This entry seeks the biaxial strain in the (010) plane at which ZrTi3O8 (Cmmm) has an effective hole mass of 2.920 mₑ. A deviation of 0.010 mₑ is accepted. The runs use PBE in VASP 6.6.1. The permitted settings are -2.4, -1.6, -0.8 and 0 %. Runs at other settings are not possible.

Starting at -2.4 % gives a value of 3.027 mₑ. The first setting tried was the outermost one available. The value it produced was too high. Only one direction is left open. The next run uses -1.6 % and returns 2.918 mₑ. This lies within the tolerance, and the search ends.